The aim here is to find the strain along [111] under uniaxial stress at which the product of resistivity and mean free path of Ba (bcc) reaches 22.4 ×10⁻¹⁶ Ω m², within 0.1 ×10⁻¹⁶ Ω m². This is done with calculations using PBEsol in the unnamed plane-wave code. It should be kept in mind that runs are possible only at -2.4, -1.2, 0, +1.2 and +2.4 %.

A first run is made at 0 %, and it gives 22.6 ×10⁻¹⁶ Ω m².

The value is above the target. Since a single run does not show the direction, a second run at +2.4 % is needed, and it gives 23.7 ×10⁻¹⁶ Ω m².

The change went the wrong way. A run at −1.2 %, on the other side, gives 22.3 ×10⁻¹⁶ Ω m².

The result is within the tolerance, so the search is complete after three runs.